## Picking one of the films that contain oxygen by its electron affinity

There are 15 films that contain oxygen to choose from. The target is an electron affinity of 1.094 eV, with a tolerance of 0.200 eV. The candidates are calculated one after another with PBE in SIESTA.

The table below lists the mean nearest-neighbour distance of each candidate. These values come from earlier calculations.

```
candidate,crystal structure,film,mean nearest-neighbour distance (Å)
HfTiO4(100),P-42_1m,9.5 Å,1.90
SiO2(0001),P3_221,5.5 Å,1.60
BaSrCuO3(010),Imm2,8.1 Å,2.15
Zr3Ti2O10(100),–,"9 Å, Ti at the surface",1.98
ZrTiO4(001),P2/c,7.6 Å,1.93
BaMgAg2O4(001),–,"9 Å, Mg at the surface",2.10
ZnO(10-10),wurtzite,14.2 Å,1.96
MgZn2O3(100),C2,14.5 Å,1.97
HfO2(001),I4_1/amd,13.2 Å,2.07
Ba2SnO4(001),I4/mmm,13.3 Å,2.29
AlGaO3(100),C2/m,5.9 Å,1.83
GeO2(100),P4_12_12,10.0 Å,1.79
BaWO4(110),I4_1/amd,5.7 Å,1.94
TaAlO4(001),C2/m,18.6 Å,1.88
Na2O(111),antifluorite,9.6 Å,2.44
```

Among films that contain oxygen, a larger mean nearest-neighbour distance mostly goes with a smaller electron affinity. This is known from earlier results. It helps us choose the next candidate.

The search begins with MgZn2O3(100). Its electron affinity is 3.900 eV.

The last result is above the target. So I looked for a larger mean nearest-neighbour distance. Na2O(111) has a mean nearest-neighbour distance of 2.44 Å and gives 1.027 eV.

Na2O(111) meets the target with 1.027 eV. This took two runs.